Screening crystals of three elements for a target mean nearest-neighbour distance

Our task is to find, among 11 crystals of three elements, a crystal whose mean nearest-neighbour distance is 2.801 Å, within 0.020 Å. Each candidate is calculated in turn with PBEsol, using VASP 6.6.1. The following table gives the mean atomic mass of all candidates, known before the search begins.

| candidate | structure | mean atomic mass (u) |
|---|---|---|
| Ga3InAs4 | P-4m2 | 78.0 |
| TbCdAs | P-6m2 | 115.4 |
| FePO4 | P6_422 | 25.1 |
| NaAuTe4 | P2/c | 121.7 |
| YZnNi4 | Cmmm | 64.8 |
| NbRhIr2 | P4/mmm | 145.1 |
| CaMg2P2 | P-3m1 | 30.1 |
| Al3AsP2 | Imm2 | 36.3 |
| ZrMn4Al8 | I4/mmm | 40.5 |
| Na2Be3S4 | P-6m2 | 22.4 |
| AuBiTe4 | P2/m | 152.7 |

We let earlier results for crystals of three elements guide the choice. In those, a higher mean atomic mass mostly came with a larger mean nearest-neighbour distance. First we calculate Na2Be3S4 and find 2.209 Å. The result is below the target. We therefore try TbCdAs, with a higher mean atomic mass of 115.4 u, and obtain 2.814 Å. This crystal meets the requirement, which completes the search.